### Search for the biaxial strain in the (0001) plane that gives ScInN2 (R3m) a target mean nearest-neighbour distance

At which biaxial strain in the (0001) plane does ScInN2 (R3m) have a mean nearest-neighbour distance of 2.101 Å? A deviation of up to 0.001 Å is accepted. The search uses MACE-MPA-0+D3(BJ) calculations run in MACE. Calculations can be performed at -1.6, -0.8, 0, +0.8 and +1.6 % and at no other setting.

The first run is made at 0 %. It gives 2.112 Å. Status: the value is too high. Known relation: stretching a crystal usually moves its atoms apart. Next setting: -0.8 %. Result: 2.107 Å.

A linear estimate from the last two runs gives about -1.76 %. The closest setting available is -1.6 %. The run there gives 2.101 Å. This matches the target of 2.101 Å closely enough. The search ends.